Locating a crystal with a chosen density among crystals of space group R3m that contain antimony

Which of 12 crystals of space group R3m that contain antimony has a density of 10.551 g/cm³, within 0.090 g/cm³? We answer this by calculating one candidate at a time with PET-OMat-S in UPET 0.3.1. The table below lists the mean atomic mass of each candidate, which is already known.

```
candidate	mean atomic mass (u)
Al4GaSb5	78.6
Fe2Pt2SnSb	123.7
MgIrSb2	115.0
Ga4InSb4As	95.6
B7Sb2As2P3	40.1
AlBSbN	43.4
Ga7Sb6P	89.3
GaB3SbP3	39.6
Al3InSb3As	79.5
Al5SbAs3P	51.2
Ga6InSb4As3	88.9
Ga3In2Sb4P	95.7
```

Earlier results for crystals of space group R3m that contain antimony show that those with a higher mean atomic mass mostly have a higher density. This guides the choice of the next candidate.

The first calculation, for Al5SbAs3P, gives 3.514 g/cm³.

That is too low, so a crystal with a higher mean atomic mass is next: Fe2Pt2SnSb, with a mean atomic mass of 123.7 u. It gives 10.493 g/cm³.

Hence this crystal is the one we set out to find, and the search ends.